The target is a density of 13.514 g/cm³ for Ta3NbWMo3 (Cmm2), with a tolerance of 0.010 g/cm³. Runs with PBE in CP2K 2026.2 are made at different values of the biaxial strain in the (001) plane until it is met. Runs can be carried out at -0.5, 0, +0.5 and +1 %, and at no other setting.

The initial run is made at -0.5 % and gives 13.645 g/cm³. So far the value is too high. The relevant fact is that stretching a crystal usually lowers its density. Accordingly, 0 % is tried next. Its result is 13.580 g/cm³. A linear estimate from the last two results points to about +0.51 %. The closest setting that can be used is +0.5 %. It yields 13.513 g/cm³. The target of 13.514 g/cm³ is thus met within the tolerance. The search ends after three runs.